### Tuning the lattice parameter c of Ga7Sb3As4 (R3) by share of As replaced by P

For Ga7Sb3As4 (R3), we seek the share of As replaced by P at which the lattice parameter c equals 10.06 Å within 0.01 Å, using PBEsol calculations in CP2K. For reference, the available settings are 0, 25, 50 and 75 %, and no others.

A first run is made at 75 %. The result is 10.03 Å.

Since the first run already used the outermost setting and fell short, only one side of the range is left to try. With 25 %, the value comes out at 10.15 Å.

Since the runs at 25 % and 75 % bracket the target, we try 50 %, which lies between them. The result is 10.08 Å.

The search ends without a match. The target of 10.06 Å lies between the results for 50 % and 75 %, two neighbouring settings, but neither is within the tolerance. The closest is 50 %, with 10.08 Å. A straight line between the two results reaches the target at about 60 %.